# Searching among films with (101) faces for a given ionisation energy

Which of 11 films with (101) faces has an ionisation energy of 3.5 eV, to within 0.2 eV? We calculate the ionisation energy with LDA in VASP, one candidate at a time. Earlier calculations have already provided the band gap for all candidates. They are collected in the following table.

```
candidate,crystal structure,film,band gap (eV)
SiO2(101),P4_12_12,8.0 Å,5.368
Ge3S2O4(101),–,"7 Å, S at the surface",1.089
Ge(101),I4/mmm,"10.3 Å, H-capped",0.460
TlSe(101),I4/mcm,7.8 Å,0.491
GeO2(101),rutile,4.8 Å,3.382
InTlTe2(101),I4/mcm,8.1 Å,0.701
Ge3Se2O4(101),–,"7 Å, Se at the surface",0.602
Bi2SeO2(101),I4/mmm,7.3 Å,1.700
Mg4SiGe(101),P4/mmm,10.9 Å,0.403
YClO(101),P4/nmm,13.2 Å,4.168
Zn2GeS4(101),I-42m,4.7 Å,2.737
```

We let earlier results for films with (101) faces guide the choice. In those, a larger band gap mostly came with a higher ionisation energy. Our first candidate, GeO2(101), has an ionisation energy of 8.5 eV. This is too high, so we turn to a crystal with a smaller band gap: Mg4SiGe(101), whose band gap is 0.403 eV. It gives 3.5 eV. This crystal meets the requirement, which completes the search.